**A screen of crystals that contain yttrium by mean nearest-neighbour distance**

The question here is which of 13 crystals that contain yttrium reaches a mean nearest-neighbour distance of 2.034 Å, give or take 0.020 Å. We calculated the mean nearest-neighbour distance one candidate at a time, using PET-OMat-S+D3(BJ) in UPET. We already have the mean atomic mass for all candidates. It is given in the following table.

| candidate | structure | mean atomic mass (u) |
|---|---|---|
| YInN2 | I4_1/amd | 57.9 |
| Y3InN4 | R-3m | 54.7 |
| YScInN3 | I4mm | 48.5 |
| YAlN2 | I4_1/amd | 36.0 |
| YSc2InN4 | I-4m2 | 43.7 |
| Y2GaInO6 | P-6m2 | 45.8 |
| YGaN2 | I4_1/amd | 46.7 |
| Y2ScAlN4 | C2/m | 38.2 |
| Y2ScAlN4 | P2/m | 38.2 |
| YScInN3 | Cmcm | 48.5 |
| YAlInN3 | P2_1 | 45.5 |
| LuYAl2O6 | P-3m1 | 41.4 |
| YTaCl8 | P2 | 55.3 |

To pick candidates, we used a trend from earlier results for crystals that contain yttrium. There, a higher mean atomic mass mostly comes with a larger mean nearest-neighbour distance. We started with Y3InN4, which gives 2.401 Å. This is too high, so next we tried a crystal with a lower mean atomic mass: Y2ScAlN4 (C2/m), whose mean atomic mass is 38.2 u. It gives 2.241 Å. The value is above the target, so we picked YAlN2, which has a lower mean atomic mass (36.0 u). Its result is 2.040 Å. This matches 2.034 Å within the tolerance, so the search is over.